The task is set for ScP (rock salt). At which thickness of a film with (001) faces does its mean nearest-neighbour distance come to 2.6167 Å, within 0.0006 Å? Calculations with MACE-MPA-0 in MACE are used to answer this. Available settings: 8, 10.6, 13.3 and 15.9 Å. No other settings can be run.

The first run is made at 13.3 Å. It gives 2.6211 Å.

The value is too high. Which way to go cannot be told from one run. A second run at 15.9 Å gives 2.6260 Å.

The last change moved away from the target. So 8 Å is tried instead. The result is 2.6142 Å.

Between 8 Å and 13.3 Å, the target is crossed. Next, 10.6 Å is chosen. The result is 2.6163 Å.

This is within the tolerance, and the search ends.

A summary of every run is given in the following table, in the order of calculation.

```
thickness (Å)  mean nearest-neighbour distance (Å)
13.3                                        2.6211
15.9                                        2.6260
8                                           2.6142
10.6                                        2.6163
```